Crystals of three elements screened for Debye temperature

I used LDA in SIESTA 5.4.2 to find which of 13 crystals of three elements reaches a Debye temperature of 496.2 K. The tolerance was 10.0 K, and each run covered one candidate.

Earlier calculations give the mean nearest-neighbour distance of each candidate. Here they are:

\begin{tabular}{lr}
\hline
candidate & mean nearest-neighbour distance (Å) \\
\hline
TiAlCu2 (Heusler) & 2.554 \\
Al2CoCu (Heusler) & 2.476 \\
CdGeSe (P3m1) & 2.763 \\
TiNiSn (half-Heusler) & 2.523 \\
ZnGaAu (half-Heusler) & 2.590 \\
Ga2RhRu (Heusler) & 2.575 \\
TaNbP2 (Imm2) & 2.501 \\
Al6Ni2Ru (P-3m1) & 2.422 \\
Pb2TeSe (P4/mmm) & 3.127 \\
TaNbGe2 (P4/mmm) & 2.587 \\
CaPbSe2 (R-3m) & 2.952 \\
IrRuO4 (I4\_1md) & 1.926 \\
ScNiP (half-Heusler) & 2.410 \\
\hline
\end{tabular}

I went by a trend seen in earlier results for crystals of three elements. Those with a larger mean nearest-neighbour distance mostly have a lower Debye temperature.

1. Pb2TeSe came first. Its Debye temperature is 200.3 K.
2. Too low, so I picked TaNbP2, whose mean nearest-neighbour distance is smaller at 2.501 Å. Its result is 483.9 K.
3. A straight line through the last two points suggests a mean nearest-neighbour distance of about 2.474 Å. So I took Al2CoCu, at 2.476 Å, the closest remaining match. That gives 501.0 K.

That matches the target of 496.2 K. The search ends with this crystal, after three runs.